# Matching a target volume per atom in Sc2BeP2S (P-6m2) by varying the pressure

The pressure is sought at which the volume per atom of Sc2BeP2S (P-6m2) reaches 20.9 Å³, within 0.1 Å³. This is answered by calculations with r2SCAN in GPAW 26.7.0. Runs are possible only at 0, 1.5, 3 and 6 GPa.

The starting point is 0 GPa. There, 21.3 Å³ is found. 1.5 GPa is chosen next. The reason is that the current value is too high and pressure lowers the volume per atom. The run at 1.5 GPa gives 20.9 Å³. The tolerance is met, so no further runs are needed.